# A search of crystals that contain oxygen for a given minimum direct gap

Which of 9 crystals that contain oxygen has a minimum direct gap of 5.23 eV, within 0.10 eV? To find out, the minimum direct gap was calculated for one candidate after another with HSE06 in VASP.

For each of the candidates, the mean nearest-neighbour distance is known from previous calculations. These values are given below.

| candidate | structure | mean nearest-neighbour distance (Å) |
|---|---|---|
| ScTaSn2O6 | Fm-3m | 2.16 |
| Rb2Li2Br2O | I4/mmm | 2.61 |
| KTaO3 | Cmmm | 2.13 |
| LaAlO3 | R-3c | 2.02 |
| YAsO3 | R3m | 1.87 |
| CaSi2O5 | C2/c | 1.73 |
| ZrO2 | Pca2_1 | 2.07 |
| Sr2HfTiO6 | I4/m | 2.10 |
| Li8TiSnO8 | Amm2 | 1.91 |

Previous results indicate that, for crystals that contain oxygen, those with a larger mean nearest-neighbour distance tend to have a smaller minimum direct gap. I used this to select the candidates.

The first candidate is KTaO3, and its minimum direct gap comes out as 4.25 eV.

The result falls short of the target, so Li8TiSnO8 was chosen for its smaller mean nearest-neighbour distance (1.91 Å). It gives 5.29 eV.

This is within the tolerance, so this crystal is the one that was being looked for.